Which of 8 crystals of space group R-3m has a volume per atom of 37.70 Å³, within 0.80 Å³? To answer this, we calculate the volume per atom of one candidate after another with revPBE in VASP.

The mean atomic mass of each candidate is already known and is listed below.

```json
[
  {"candidate": "BiTe", "mean atomic mass (u)": 168},
  {"candidate": "CuAu", "mean atomic mass (u)": 130},
  {"candidate": "Sb", "mean atomic mass (u)": 122},
  {"candidate": "PdPt", "mean atomic mass (u)": 151},
  {"candidate": "B", "mean atomic mass (u)": 11},
  {"candidate": "Te", "mean atomic mass (u)": 128},
  {"candidate": "Bi", "mean atomic mass (u)": 209},
  {"candidate": "CsSe2N", "mean atomic mass (u)": 76}
]
```

Since earlier results for crystals of space group R-3m show that a higher mean atomic mass mostly accompanies a larger volume per atom, we let the mean atomic mass guide the choice. The search starts at CsSe2N, whose calculated volume per atom is 25.31 Å³. This is too low, so a crystal with a higher mean atomic mass is taken next: PdPt, with a mean atomic mass of 151 u. It gives 15.63 Å³. The result for PdPt does not follow the expected tendency, moving away from the target. We conclude that the mean atomic mass is not all that counts and carry on. As the result is too low, we proceed to Bi, whose mean atomic mass of 209 u is higher. The calculation gives 38.18 Å³. The result matches the target of 37.70 Å³ within the tolerance, so this is the crystal we were looking for.